## Tuning the minimum direct gap of InP (zinc blende) by thickness of a film with (110) faces

For InP (zinc blende), the question was at which thickness of a film with (110) faces its minimum direct gap would equal 1.126 eV, to within 0.050 eV. Runs with PBEsol in VASP 6.6.1 were made to answer it. Only the settings 4.2, 10.4, 16.6 and 22.9 Å were available for the runs.

At 16.6 Å, the first run gave 0.974 eV.

Too low a value had been obtained, and with only one run the direction was unclear. At 10.4 Å, the second run gave 1.122 eV. With 1.122 eV at 10.4 Å, the target was met, after two runs.